Finding the share of Sn replaced by Ge that gives Si3Sn (P3m1) a target longitudinal speed of sound

At which share of Sn replaced by Ge does the longitudinal speed of sound of Si3Sn (P3m1) reach 6.3 km/s, within 0.1 km/s? Calculations with PBEsol in the unnamed code answer this. Calculations are available only at the following settings: 0, 33.3, 66.7 and 100 %.

The search begins at 100 %, with a result of 7.2 km/s. Starting at an extreme setting gave a value above the target. The remaining candidates therefore all lie on one side, and 66.7 % is tried next. The result is 6.8 km/s.

Drawing a straight line through the last two results puts the target near 25 %. At the nearest setting, 33.3 %, the result is 6.4 km/s. That falls within the tolerance, which ends the search. It took three runs in total.